The density of MgZnGeSb2 (P-6m2) is to reach 5.219 g/cm³ within 0.009 g/cm³. The pressure needed is found by calculations with r2SCAN in VASP. Of all settings, only 0, 0.5, 1 and 1.5 GPa can be used for runs.

First run at 0 GPa gives 5.102 g/cm³. 1 GPa comes next, because the value is too low and pressure raises the density. It yields 5.224 g/cm³. The search is complete after two runs, as this result lies within tolerance.